Calculations with PBEsol in SIESTA are used to track down the biaxial strain in the (100) plane at which the density of Ag2PdSn (Pm) comes to 10.52 g/cm³, allowing a margin of 0.01 g/cm³. Runs are available at -1.5, -1, -0.5 and 0 % and at no other settings.

Starting at −1 %, the calculation returns 10.59 g/cm³. So far the result is too high. Physics offers a guide here: stretching a crystal usually lowers its density. Following that hint, the next run uses 0 % and yields 10.52 g/cm³. The result sits close enough to the target to count as a hit, and the search finishes after two runs.